Matching a wanted density within a set of crystals of two elements

We want to find, among 16 crystals of two elements, a crystal whose density is 15.18 g/cm³, allowing 0.50 g/cm³. The density is calculated for one candidate after another with WC in Quantum ESPRESSO 7.5.

The table below lists the known mean atomic mass of each candidate.

```
candidate	mean atomic mass (u)
K3Sb (Fm-3m)	59.8
TiRu (CsCl type)	74.5
CoNi2 (CdI2 type)	58.8
SrSi2 (P4_132)	47.9
IrSi (CsCl type)	110.2
Au3Pd5 (I4/mmm)	140.4
MgSe (zinc blende)	51.6
CuPt (P4/mmm)	129.3
KSb2 (cubic Laves)	94.2
ZrV2 (cubic Laves)	64.4
RhRu7 (P-6m2)	101.3
LiCl (rock salt)	21.2
RuO2 (rutile)	44.4
NiAu (P4/mmm)	127.8
ScN (P6_3/mmc)	29.5
Si3N4 (Fd-3m)	20.0
```

In earlier results for crystals of two elements, the mean atomic mass and the density mostly rise together: a higher mean atomic mass tends to come with a higher density. This informs which candidate we take.

First we calculate MgSe and obtain 3.27 g/cm³. We are below the target, so we move to a higher mean atomic mass and take Au3Pd5 (140.4 u). The result is 14.97 g/cm³. The search is complete after two runs, since this crystal meets the requirement.